The question here is simple: which share of Si replaced by Ge gives Si (diamond) a longitudinal speed of sound of 6.21 km/s, to within 0.20 km/s? We answer it step by step with PBEsol calculations in GPAW. We are limited to a fixed set of settings here, namely 0, 25, 50, 87.5 and 100 %, so no other values can be chosen.

Starting at 87.5 %, we obtain 5.31 km/s. This is below the target. To see which way to move, we need a second run, so we try 25 % and get 7.27 km/s. Fitting a straight line to the last two runs puts the target at about 59 %. Running at the nearest available setting, 50 %, we obtain 6.34 km/s. That meets the target: at 50 % the value is 6.34 km/s.